The effective hole mass of crystals that contain tellurium and the closest match to a target

Among 11 crystals that contain tellurium, which one reaches an effective hole mass of 0.770 mₑ within 0.009 mₑ? r2SCAN calculations in GPAW test one candidate at a time.

Each candidate's band gap, as found in earlier calculations, appears in the table below.

```
candidate    structure  band gap (eV)
K2TiAg2Te4    P4_2/mcm            1.0
ZnCdTe2             Cm            1.4
Mg3Zn3Te5S        P3m1            1.9
Mg8TeSe3S4        P3m1            1.9
AlAgSnTe4          I-4            0.9
Ge6SnPbTe8          Cm            0.6
AlAgTe2          I-42d            1.7
Mg3Te2Se          Imm2            2.8
Pb6Te2Se3S          Cm            0.7
Cd3TeSe2        Cmc2_1            0.7
Zn12Te10SeS         P1            1.7
```

Among crystals that contain tellurium, a larger band gap has mostly gone with a larger effective hole mass in earlier results, and the search uses this as a guide.

1. Starting with Mg3Zn3Te5S, the result is 0.380 mₑ.
2. To raise the result, a crystal with a larger band gap is taken: Mg3Te2Se (2.8 eV). Its result is 0.773 mₑ.

This crystal meets the target of 0.770 mₑ within the tolerance and is the one that was looked for.